**Screening films that contain hafnium for a target minimum direct gap**

The target is a minimum direct gap of 3.0 eV, within 0.1 eV, among 15 films that contain hafnium. We evaluate the candidates singly with r2SCAN in VASP. From earlier calculations, the mean nearest-neighbour distance of each candidate is known:

| candidate | crystal structure | film | mean nearest-neighbour distance (Å) |
|---|---|---|---|
| HfGeO4(010) | Cmmm | 9.9 Å | 1.932 |
| ZrHfO4(010) | Pmmn | 5.4 Å | 2.063 |
| Y2HfO5(001) | Cmcm | 10.8 Å | 2.088 |
| ZrHfS4(100) | I-4m2 | 10.1 Å | 2.433 |
| HfSiC2(11-20) | R3m | 6.6 Å | 1.913 |
| HfSnO4(001) | P2_1/m | 13.6 Å | 2.053 |
| Hf2N2O(001) | C2/c | 7.2 Å | 2.045 |
| Zr2HfS6(11-20) | P-3m1 | 9.4 Å | 2.486 |
| HfTiS4(010) | Pc | 6.2 Å | 2.349 |
| HfSiO4(110) | I4_1/amd | 7.0 Å | 1.715 |
| Sr2HfSnO6(100) | I4/m | 8.5 Å | 2.106 |
| HfSiSe(100) | P4/nmm | 7.2 Å | 2.599 |
| MgHf2O5(001) | Cmcm | 5.2 Å | 1.923 |
| ZrHfSe4(010) | P2_1/m | 4.0 Å | 2.533 |
| Sc2HfGeO7(010) | Cm | 4.4 Å | 1.872 |

Earlier results for films that contain hafnium show that those with a larger mean nearest-neighbour distance mostly have a smaller minimum direct gap. This guides the choice of candidates.

We begin with Y2HfO5(001), which gives 3.8 eV. Too high. The next candidate, HfTiS4(010), has a larger mean nearest-neighbour distance (2.349 Å) and yields 1.5 eV. A linear estimate from the last two results suggests a mean nearest-neighbour distance of about 2.179 Å. Among those left, Sr2HfSnO6(100) is closest with 2.106 Å. Its result is 3.0 eV. It is the crystal the search is after, so no further candidate is checked.